**Target band gap among crystals that contain hafnium**

Which of 10 crystals that contain hafnium has a band gap of 3.5 eV, within 0.2 eV? The band gap is calculated with MS2 in VASP 6.6.1, one candidate at a time.

The table lists the formation energy of each candidate, as obtained in earlier calculations.

| candidate | structure | formation energy (eV/atom) |
|---|---|---|
| HfPbO3 | P4mm | −2.705 |
| ZrHf3N4 | Pm-3m | −1.858 |
| HfMoSi | P-62m | −0.567 |
| Hf4BC3 | Pm-3m | −0.826 |
| Mg4HfTiO8 | P222_1 | −3.147 |
| Sr2ZrHfO6 | C2/m | −3.527 |
| BaSrHf2O6 | P4/mmm | −3.558 |
| Hf2TeN | Pmm2 | −0.782 |
| Mg4HfTiS8 | P222_1 | −1.529 |
| Sr2HfTiO6 | C2/m | −3.456 |

The choice is guided by earlier results for crystals that contain hafnium: where the formation energy is higher, the band gap is mostly smaller.

The first candidate is Hf2TeN, with a band gap of 0.0 eV.

Too low. Next is Mg4HfTiO8, whose formation energy is lower at −3.147 eV/atom, giving 4.0 eV.

By a straight line through the last two results, the target lies at a formation energy of about −2.851 eV/atom. HfPbO3 (−2.705 eV/atom) is nearest and yields 2.2 eV.

Search ended without a match after three runs. From the results and the search rule, the wanted crystal should have a formation energy between −3.147 eV/atom and −2.705 eV/atom, but no untried candidate falls in that range. Closest result: Mg4HfTiO8, at 4.0 eV.